Which of 10 elemental crystals has an estimated Vickers hardness of 5.9 GPa, within 0.2 GPa? The estimated Vickers hardness is calculated with PET-OMAD-S in UPET, one candidate at a time. The mean nearest-neighbour distance of every candidate is known from previous calculations. Here they are.

```
candidate,structure,mean nearest-neighbour distance (Å)
Si,R-3,2.360
Ge,R-3,2.478
Sn,diamond,2.827
Si,C2/m,2.337
Ge,Ia-3,2.451
C,diamond,1.539
Si,I4/mmm,2.339
Sn,R-3,2.861
Ge,I4/mmm,2.447
Si,diamond,2.353
```

In earlier results for elemental crystals, those with a larger mean nearest-neighbour distance mostly had a lower estimated Vickers hardness. This rule shapes which candidate comes next.

The first candidate is Si (diamond). Its estimated Vickers hardness comes out at 7.7 GPa. The result is too high. The next pick is Si (R-3), with a larger mean nearest-neighbour distance of 2.360 Å. It returns 6.3 GPa. That is too high, so the next candidate should have a larger mean nearest-neighbour distance. The choice is Ge (I4/mmm), whose mean nearest-neighbour distance is 2.447 Å. It gives 4.3 GPa. What the search needed was a crystal with a mean nearest-neighbour distance between 2.360 Å and 2.447 Å. Both the results so far and the rule guiding the search point to that range. Among the candidates not yet tried, none lies inside it. Si (R-3) came nearest, with 6.3 GPa.